### Selection of a crystal by band gap from crystals that contain scandium

The target was a band gap of 0.7 eV, within 0.1 eV, among 9 crystals that contain scandium. Calculations used PBE in FLEUR, one candidate at a time. The crystal structures had been relaxed with PBEsol before these calculations.

The mean atomic mass of each candidate was already known and is listed below.

\begin{tabular}{lrr}
\hline
candidate & structure & mean atomic mass (u) \\
\hline
YSc2InAs4 & I4/mmm & 74.2 \\
YSc2AlN4 & Pm & 32.7 \\
CuScO2 & P6\_3/mmc & 35.1 \\
CaYScTe2Se2 & P2/m & 83.9 \\
Sc4AlN5 & I4/m & 27.7 \\
YSc2InN4 & I4/mmm & 43.7 \\
ScZnPd & Cmcm & 72.3 \\
ScAl3N4 & P3m1 & 22.7 \\
ScNbC2 & R-3m & 40.5 \\
\hline
\end{tabular}

The choice of candidates followed a trend seen in earlier results for crystals that contain scandium: where the mean atomic mass was higher, the band gap was mostly smaller.

For ScAl3N4, the first candidate, the result was 3.1 eV. The result lay above the target. The next candidate, ScZnPd, had a higher mean atomic mass (72.3 u) and gave 0.0 eV. Since the value fell short of the target, YSc2InN4 was chosen for its lower mean atomic mass of 43.7 u. Its result was 0.7 eV. This crystal met the target, so the search stopped here.